Crystals of three elements with a chosen band gap

The task is to find, among 14 crystals of three elements, one with a band gap of 1.49 eV, within 0.10 eV. Candidates are calculated one by one with PBEsol+D3 in SIESTA. A relaxation with PBEsol preceded these calculations. The table gives the mean atomic mass, known for all candidates.

```
candidate        mean atomic mass (u)
Mg2SeS (R3m)                       40
AlGaS3 (Cm)                        39
Ga5InN6 (R3)                       46
AlGaTe3 (Cm)                       96
AlGa5P6 (Cm)                       47
CaCdF4 (C2/m)                      38
Si3SnO8 (Pmmm)                     28
LiPN2 (I-42d)                      16
AlIn2N3 (I-4m2)                    50
MgZn4S5 (I-4)                      45
AlGaSe3 (Cm)                       67
AlB2N3 (I-4m2)                     15
Sn5PbC6 (P3m1)                     73
Si3GeO8 (P1)                       24
```

For crystals of three elements, a higher mean atomic mass mostly goes with a smaller band gap. We use this to pick the next candidate.

Start with LiPN2. Result: 3.57 eV. The result is above the target. So the next pick is Ga5InN6, with a higher mean atomic mass of 46 u. It gives 1.43 eV. The tolerance is met, so this is the crystal we wanted.